The search covers 10 crystals that contain indium, with the goal of a longitudinal speed of sound of 2.2 km/s within 0.1 km/s. One candidate at a time is calculated with PBEsol, run in CP2K 2026.2. Earlier calculations provide the volume per atom for every candidate. These values are collected in the following table.

| candidate | structure | volume per atom (Å³) |
|---|---|---|
| InSb | zinc blende | 35.65 |
| InSb | wurtzite | 35.55 |
| In2Ni3PBr | R3m | 16.54 |
| In3IBr2 | P-6m2 | 35.88 |
| AlIn2SbAs2 | Imm2 | 29.16 |
| AlIn2AsP2 | P3m1 | 24.96 |
| In4Sb3P | P-43m | 32.89 |
| In2Pt | antifluorite | 21.82 |
| AlIn2Sb3 | P-3m1 | 26.86 |
| ScInN2 | R-3m | 11.99 |

Earlier results for crystals that contain indium show that those with a larger volume per atom mostly have a lower longitudinal speed of sound. This trend guides the choice of the next candidate. The first calculation, for InSb (wurtzite), yields a longitudinal speed of sound of 3.5 km/s. The value is above the target. The next candidate therefore has a larger volume per atom: In3IBr2, at 35.88 Å³, gives 2.2 km/s. This crystal is therefore the one that was looked for, and the search ends here.